Calculations with PET-MAD-S 1.6 in UPET are used to find the biaxial strain in the (0001) plane at which InN (wurtzite) has an in-plane stress of −6.036 GPa, within 0.900 GPa. Runs are restricted to -3, -1.5, +1.5 and +3 %.

At −1.5 %, a value of −4.067 GPa is obtained in the first run.

The value obtained so far is too high. Since more stretching needs more tensile stress, −3 % was run next, and −8.461 GPa was obtained. Between the adjacent settings −3 % and −1.5 % the result passes −6.036 GPa, but neither run is within the tolerance. The search therefore ends with no setting found. −4.067 GPa, for −1.5 %, is the closest value, and a straight line between the two results reaches −6.036 GPa at about −2.2 %.